Which of 15 crystals of space group I-4m2 that contain arsenic has a maximum zone-centre phonon frequency without LO shift of 195.21 cm⁻¹, within 9.00 cm⁻¹? The maximum zone-centre phonon frequency without LO shift is computed one candidate at a time with PET-OMat-S in UPET.

Here are the candidates with their bulk modulus, taken from earlier calculations:

```
candidate   bulk modulus (GPa)
SrNiAgAs2                   69
InB2AsP2                   104
Al5Sb3As2                   55
AlGa2AsP2                   72
GaIn2Sb2As                  42
Al3Sb2As                    54
AlGa2As2P                   66
In5As2N3                    79
Al3SbAs2                    60
In5SbAs4                    46
Ga2TlAs3                    53
In5As4N                     56
Ga7SbAs6                    57
GaIn2As3                    52
AlGa4As3P2                  66
```

Going by past results for crystals of space group I-4m2 that contain arsenic, those with a higher bulk modulus mostly show a higher maximum zone-centre phonon frequency without LO shift, and the candidate is chosen accordingly.

I started with Al3SbAs2. Its maximum zone-centre phonon frequency without LO shift comes out as 359.89 cm⁻¹. Above the target. A lower bulk modulus is tried with In5SbAs4 (46 GPa), which gives 206.11 cm⁻¹. Linear estimate: the target sits at a bulk modulus near 45 GPa. Of the remaining candidates, GaIn2Sb2As (42 GPa) is closest, giving 200.29 cm⁻¹. This crystal fits, so the search stops.